Here the search is over 8 crystals of space group Cmmm that contain oxygen for a minimum direct gap of 2.84 eV, allowing 0.07 eV. The calculations are done one at a time with rSCAN in GPAW. For the structures themselves, a relaxation with PBEsol was done first, and these calculations start from it.

As a guide, the mean atomic mass of all candidates is listed here.

| candidate | mean atomic mass (u) |
|---|---|
| ZrSiO4 | 30.55 |
| HfTiO4 | 48.39 |
| TiSiO4 | 23.32 |
| SiGeO4 | 27.45 |
| SiGeSn2O8 | 38.84 |
| ZrHfO4 | 55.62 |
| HfSiO4 | 45.10 |
| HfSnO4 | 60.20 |

For crystals of space group Cmmm that contain oxygen, earlier results show that those with a higher mean atomic mass mostly have a larger minimum direct gap. That helps decide which candidate to try next.

Starting with ZrSiO4, the calculated minimum direct gap is 1.99 eV. Since the result is too low, I moved to a crystal with a higher mean atomic mass, namely HfSiO4 (45.10 u), which gives 2.49 eV. From a straight line through the two most recent results, the target should sit at a mean atomic mass of about 55.28 u. The best match left is ZrHfO4 at 55.62 u, giving 4.18 eV. Drawing a straight line through the last two points, the target corresponds to a mean atomic mass near 47.28 u. The nearest remaining crystal is HfTiO4 (48.39 u), which gives 2.64 eV. After four runs, the search ends without a match. Going by the results so far and the rule that guided the search, the crystal we want should have a mean atomic mass between 48.39 u and 55.62 u, but none of the candidates left untried falls in that range. The closest result was that of HfTiO4, at 2.64 eV.